The aim here is to find the biaxial strain in the (001) plane that gives TiNbVO6 (Cm) a maximum atomic spin moment of 1.683 μB, within 0.004 μB. All runs use r2SCAN, in VASP. The crystal structures had been relaxed with PBE before these calculations. Values can be obtained at -3, -1.5, 0, +1.5 and +3 %, but not in between.

A first run is made at 0 %. The result is 1.731 μB. This lies above the target. To find the direction, a second run is made at +3 %. The result is 1.766 μB. A straight line through the last two runs reaches the target at about -4.1 %. The nearest setting available is -3 %. It gives 1.685 μB. This is within the tolerance. The search ends here.